We seek, among 9 films that contain indium, a crystal whose ionisation energy is 4.93 eV to within 0.05 eV. Each candidate is calculated in turn using r2SCAN in VASP 6.6.1.

Values of band gap for the candidates, known from earlier calculations, are given in the table.

```
candidate	crystal structure	film	band gap (eV)
AlIn2SbAs2(010)	Imm2	8.6 Å	1.00
GaIn4As5(11-20)	R3m	8.5 Å	1.22
In3SbAsP(100)	Imm2	8.7 Å	0.90
AlInP2(100)	P-4m2	14.0 Å	1.29
AlGa2In2P5(11-20)	R3m	7.9 Å	1.63
GaIn2AsP2(010)	Cc	12.3 Å	1.38
AlInO3(11-20)	R3m	11.4 Å	2.18
Sc3AlInN5(010)	Imm2	6.7 Å	1.33
InAgS2(110)	I-42d	6.3 Å	1.90
```

Among films that contain indium, a larger band gap mostly goes with a higher ionisation energy, according to earlier results. The search uses this rule.

1. The first candidate is GaIn2AsP2(010). Its ionisation energy comes out as 5.38 eV.
2. This result is too high. A crystal with a smaller band gap is tried next. That is AlIn2SbAs2(010), with a band gap of 1.00 eV. It gives 4.89 eV.

The search therefore ends with this crystal.